The goal was to identify which of 13 crystals of space group R-3m has a formation energy of −0.62 eV/atom to within 0.08 eV/atom. For this purpose, the formation energy was calculated with SevenNet-l3i5 in SevenNet, one candidate after another. The following table gives, for each candidate, the mean nearest-neighbour distance known from earlier calculations.

| candidate | mean nearest-neighbour distance (Å) |
|---|---|
| Co2Ni2RuSi10 | 2.31 |
| Ni3Au | 2.52 |
| LiAlTe2 | 2.87 |
| Ti2Al3 | 2.79 |
| TiCu | 2.75 |
| BP | 1.88 |
| Al3Ni | 2.55 |
| AgHF2 | 1.49 |
| Mg2AlGa3O8 | 1.97 |
| NbRu | 2.78 |
| ZrHf3Ni7Ge6 | 2.51 |
| Hf4TiC5 | 2.29 |
| GaCuF4 | 2.07 |

The choice of candidates was guided by earlier results for crystals of space group R-3m, in which a larger mean nearest-neighbour distance mostly goes together with a higher formation energy. The search started with TiCu, whose formation energy comes out as 0.15 eV/atom. As the value lies above the target, the search continued with Hf4TiC5, which has a smaller mean nearest-neighbour distance of 2.29 Å and gives −0.96 eV/atom. A straight line through the last two results puts the target at a mean nearest-neighbour distance of about 2.43 Å. Of the candidates left, ZrHf3Ni7Ge6 comes nearest, with 2.51 Å. It gives −0.66 eV/atom. With agreement within the tolerance, this crystal is the one sought, found after three runs.